## Which of the crystals that contain iodine reaches the wanted effective electron mass

The goal is to find, among 10 crystals that contain iodine, one with an effective electron mass of 0.290 mₑ ± 0.020 mₑ. Each candidate is calculated with LAK in VASP 6.6.1. Structures come from an earlier relaxation with PBEsol. The table lists the band gap of each candidate, taken from earlier calculations.

```
candidate            band gap (eV)
Cs2Ge2I3Br3 (Cm)               0.5
CaLi4Se2I2 (P4/mmm)            2.9
Cs6I4O (R-3c)                  2.3
BaLi4Se2I2 (P4/mmm)            1.8
CrH12IN4Cl2 (C2/m)             3.1
K2Ge2I3Br3 (Cm)                0.6
SrLi4Se2I2 (P4/mmm)            2.5
NaInICl (P4/mmm)               1.2
Li4PbSe2I2 (P4/mmm)            1.4
Cs3I2Br (P4/mmm)               4.5
```

For crystals that contain iodine, earlier results link a larger band gap to a larger effective electron mass in most cases. This trend guides which candidate is tried next. For Cs6I4O, the first candidate, the calculated effective electron mass is 0.367 mₑ. Too high. The next candidate, BaLi4Se2I2, has a smaller band gap of 1.8 eV and gives 0.554 mₑ. BaLi4Se2I2 goes against the rule of thumb: its result is further from the target, so other factors besides the band gap matter. Since the value is too high, we choose NaInICl, whose band gap is smaller at 1.2 eV. The result is 0.223 mₑ. From a linear estimate, the target lies at a band gap of about 1.3 eV. Among the candidates left, Li4PbSe2I2 is closest with 1.4 eV, giving 0.280 mₑ. The search therefore ends here, with this crystal as the one sought.